I ask which of 10 point defects in crystals that contain tin has a gap between filled and empty levels of 0.96 eV, within 0.04 eV, and calculate the gap between filled and empty levels for one candidate at a time with HSE06 in the unnamed plane-wave code. From earlier calculations, the candidates have the distances to the site's neighbours shown here.

```
candidate,crystal structure,defect,mean distance to neighbours (Å)
ZnSnP2,I-42d,25% Br,2.890
Sn2Pb4Te5Se,P3m1,"Au-doped, cell of 36 atoms",3.120
Sn3PbTe4,Cmmm,"Cl-doped, cell of 32 atoms",3.229
Cu2ZnSnSe4,I-4,"Mo-doped, cell of 32 atoms",2.443
SnPb3Se4,Pmn2_1,"Ge-doped, cell of 32 atoms",3.014
ZnAg2SnS4,I-42m,"Pb-doped, cell of 32 atoms",2.509
Zn2Sn2Sb3As,C2,"Si-doped, cell of 32 atoms",2.568
Sn2PbTeSe2,P2_1,"Bi-doped, cell of 24 atoms",3.189
BaAu2SnS4,C222_1,"V-doped, cell of 32 atoms",2.239
Nb2FePtSn2,I-42d,"P-doped, cell of 24 atoms",2.754
```

I choose candidates with the help of earlier results for point defects in crystals that contain tin: in these, the distance to the site's neighbours and the gap between filled and empty levels mostly move in opposite directions, so a larger distance to the site's neighbours points to a smaller gap between filled and empty levels. For Ge-doped SnPb3Se4, the first candidate, the result is 0.24 eV. Since the result lies below the target, I choose a candidate with a smaller distance to the site's neighbours. It is Si-doped Zn2Sn2Sb3As (2.568 Å), and the result is 0.54 eV. Too low. I therefore pick V-doped BaAu2SnS4, whose distance to the site's neighbours is smaller at 2.239 Å, and obtain 1.47 eV. A straight line through the last two results puts the target at a distance to the site's neighbours of about 2.419 Å. Of the candidates left, Mo-doped Cu2ZnSnSe4 comes nearest with 2.443 Å, and it gives 1.12 eV. On a straight line through the last two results the target lies at a distance to the site's neighbours of about 2.536 Å, so I go to Pb-doped ZnAg2SnS4, which comes nearest among the rest at 2.509 Å. It yields 0.95 eV. With this result the crystal matches the target, and I stop.